The band gap of MgS (rock salt) is to be brought to 1.96 eV, within 0.02 eV, by adjusting the share of S replaced by Se. Each run is an LDA calculation in SIESTA. Results can be obtained at 0, 62.5, 75 and 100 % and at no other setting.

The first calculation, at 0 %, yields 2.58 eV. At the extreme setting used first, the value was too high. This leaves only the settings on one side to be tried. The run at 62.5 % gives 1.95 eV. The result meets the target within the tolerance, and the search stops here, after two runs. The runs, interpolated, put exactly 1.96 eV at a setting of about 61.5 %.